The aim here is to identify, among 14 crystals that contain nitrogen, a crystal whose elastic constant C44 equals 125 GPa within 5 GPa. Candidates are calculated one after another with PBEsol in VASP 6.6.1. Previous calculations supply the following values of the formation energy for the candidates.

| candidate | formation energy (eV/atom) |
|---|---|
| Sr2IN (R-3m) | -1.259 |
| AlWN2 (P3m1) | -0.731 |
| Zr3HfN4 (Pm-3m) | -1.972 |
| YSc2AlN4 (R-3m) | -1.743 |
| YGa2InN4 (P-42m) | -0.596 |
| Al2GaIn3N6 (P3m1) | -0.522 |
| ZrSiCN (P4/mmm) | -0.465 |
| VN (WC type) | -1.406 |
| HfGeN2O (I4mm) | -1.263 |
| LaMgNO (P4/mmm) | -1.826 |
| Al3As2N (I-4m2) | -0.500 |
| SrMg2N2 (P4mm) | -0.716 |
| CdCN2 (I-42d) | 0.076 |
| LaY2N3 (P-3m1) | -1.696 |

Previous results for crystals that contain nitrogen indicate that the elastic constant C44 is mostly lower where the formation energy is higher. This relation informs the selection. For LaY2N3, the first candidate, the calculation yields 107 GPa. To raise the result, the search moves to a lower formation energy, selecting LaMgNO (-1.826 eV/atom). The value obtained is 83 GPa. With LaMgNO, the result moves away from the target, in contrast to what the rule of thumb suggests. Since the formation energy is clearly not decisive by itself, the search is continued. Being too low, this value points to a crystal with a lower formation energy. Zr3HfN4, with -1.972 eV/atom, is calculated next and gives 122 GPa. Zr3HfN4 meets the target with 122 GPa.